### Finding a crystal with a given minimum direct gap among crystals with the antifluorite structure

Which of 9 crystals with the antifluorite structure has a minimum direct gap of 5.019 eV, within 0.060 eV? We answer this one candidate at a time. Each calculation uses r2SCAN+D3(BJ) in GPAW.

The mean nearest-neighbour distance of every candidate is known from earlier calculations. It is shown below.

<table>
<tr><th>candidate</th><th>mean nearest-neighbour distance (Å)</th></tr>
<tr><td>Li2Se</td><td>2.58</td></tr>
<tr><td>Rb2S</td><td>3.34</td></tr>
<tr><td>K2S</td><td>3.17</td></tr>
<tr><td>Mg2Si</td><td>2.73</td></tr>
<tr><td>Na2Se</td><td>2.91</td></tr>
<tr><td>Li2S</td><td>2.45</td></tr>
<tr><td>Rb2Se</td><td>3.46</td></tr>
<tr><td>Rb2Te</td><td>3.67</td></tr>
<tr><td>K2Te</td><td>3.51</td></tr>
</table>

Among crystals with the antifluorite structure, a larger mean nearest-neighbour distance mostly goes with a smaller minimum direct gap. Earlier results show this. We use it to pick the next candidate.

Na2Se is calculated first. Its minimum direct gap is 2.737 eV. The value falls short of the target. We pick a smaller mean nearest-neighbour distance. Li2Se has 2.58 Å and yields 4.172 eV. This is too low. So a crystal with a smaller mean nearest-neighbour distance comes next. That is Li2S, with a mean nearest-neighbour distance of 2.45 Å. It gives 5.028 eV. That is the crystal we wanted. The search took three runs.